# The electron affinity of films that contain sodium: locating a chosen value

Here 14 films that contain sodium are searched for an electron affinity of 1.22 eV, within 0.10 eV, with one candidate at a time calculated by r2SCAN in VASP. The table below summarises the band gap of the candidates, known from earlier calculations.

```
candidate,crystal structure,film,band gap (eV)
Na2TeO3(100),Pma2,5.3 Å,3.13
Na2S(111),antifluorite,3.8 Å,2.88
Na2Se(110),antifluorite,4.8 Å,2.65
NaAlGe(100),P4/nmm,12.4 Å,0.18
NaSb(001),P2_1/c,16.4 Å,1.00
NaNO2(010),Imm2,8.1 Å,2.14
NaBF4(001),Cmcm,3.5 Å,8.59
Na2PtC2(11-20),P-3m1,9.1 Å,0.26
NaCNO(11-20),R3m,3.5 Å,5.62
KNa2AsO4(100),I-42m,14.3 Å,3.90
NaInSe2(11-20),R-3m,7.9 Å,2.31
Na2LiRh3O6(010),C2/m,14.1 Å,0.17
NaTaN2(11-20),R-3m,7.8 Å,1.14
Na3In2CoO6(010),C2/m,9.4 Å,1.13
```

For films that contain sodium, earlier results indicate that the electron affinity is mostly smaller where the band gap is larger. The search uses this as a guide.

To begin with, Na2LiRh3O6(010) is calculated and yields 3.44 eV. Next, because the value is too high, comes KNa2AsO4(100), whose band gap of 3.90 eV is larger. Its result is 2.66 eV. With the result above the target, NaBF4(001) is chosen for its larger band gap of 8.59 eV. It gives 1.03 eV. That is too low, so a crystal with a smaller band gap comes next: NaCNO(11-20), whose band gap is 5.62 eV. It gives 1.28 eV. Since this is within the tolerance of the target value, this crystal is the one that was looked for, found after four runs.